The question here is at which strain along [001] under uniaxial stress the mean nearest-neighbour distance of AlCu3 (P4/mmm) reaches 2.549 Å, within 0.002 Å, and we answer it with EAM calculations in LAMMPS. We're limited here, because the only settings available for a run are -4.5, -3, -1.5 and 0 %.

Beginning at 0 %, the result is 2.569 Å. The value so far is too high, and since stretching a crystal usually moves its atoms apart, the next setting to try is −1.5 %, which gives 2.558 Å. Following a straight line through the last two results lands us near −2.7 %. Running at the closest setting, −3 %, we get 2.548 Å. So we have hit the target of 2.549 Å within the tolerance, and it took three runs in total.